The goal is a band gap of 2.558 eV, within 0.070 eV, among 9 crystals of space group I-42d that contain sulfur. The candidates are calculated one by one with LDA in GPAW.

Below is the formation energy of every candidate as obtained in earlier calculations.

| candidate | formation energy (eV/atom) |
|---|---|
| NaGaS2 | −1.030 |
| AlCuS2 | −0.941 |
| AlAgS2 | −0.843 |
| MgCdS2 | −1.105 |
| SiS2 | −0.740 |
| AgGaS2 | −0.580 |
| GaAuS2 | −0.445 |
| GaCuS2 | −0.697 |
| LiGaS2 | −1.115 |

Among crystals of space group I-42d that contain sulfur, a higher formation energy has mostly gone together with a smaller band gap in earlier results. We use this to choose the next candidate.

The first candidate is GaCuS2, and its band gap comes out as 0.822 eV.

Below target. A candidate with a lower formation energy is taken: LiGaS2, formation energy = −1.115 eV/atom, giving 2.963 eV.

The linear estimate from the last two results is a formation energy of about −1.036 eV/atom, so we take NaGaS2, whose formation energy of −1.030 eV/atom is nearest among those left. It gives 2.543 eV.

The calculation for NaGaS2 gives 2.543 eV, which meets the target of 2.558 eV. In total, three runs were needed.